### Screening crystals that contain gallium for a chosen minimum direct gap

The task is to find which of 16 crystals that contain gallium has a minimum direct gap of 1.498 eV, within 0.200 eV. The minimum direct gap is calculated one candidate at a time with r2SCAN in VASP 6.6.1. Here is the volume per atom of each candidate, taken from earlier calculations:

| candidate | structure | volume per atom (Å³) |
|---|---|---|
| AlGaSbAs | R3m | 25.8 |
| Ga2CdS4 | spinel | 20.2 |
| GaB2As3 | Imm2 | 16.4 |
| AlGaAsP | I2_12_12_1 | 21.5 |
| AlGa3SbP3 | Pmm2 | 22.2 |
| Ga5AsP4 | Cm | 20.7 |
| Al3Ga2InP6 | Pm | 21.2 |
| Na3GaF6 | Fm-3m | 12.9 |
| GaInS2 | R3m | 21.8 |
| Al2GaAsP2 | I-4m2 | 21.2 |
| LaGaO3 | R-3c | 11.8 |
| ScAlGaN3 | P3m1 | 9.7 |
| AlGaAg2S4 | I-4 | 21.3 |
| AlGaIn6Se8 | Amm2 | 28.3 |
| Ga3PN2 | R3 | 14.1 |
| Al2GaInSb4 | R3m | 30.7 |

Among crystals that contain gallium, a larger volume per atom has mostly gone with a smaller minimum direct gap in earlier results. I used that to guide the choice.

Starting with LaGaO3, the calculated minimum direct gap is 4.531 eV. That is too high, so the next candidate should have a larger volume per atom: GaInS2, with a volume per atom of 21.8 Å³. It gives 1.454 eV. This is close enough to the target of 1.498 eV, so the search ends here, after two runs.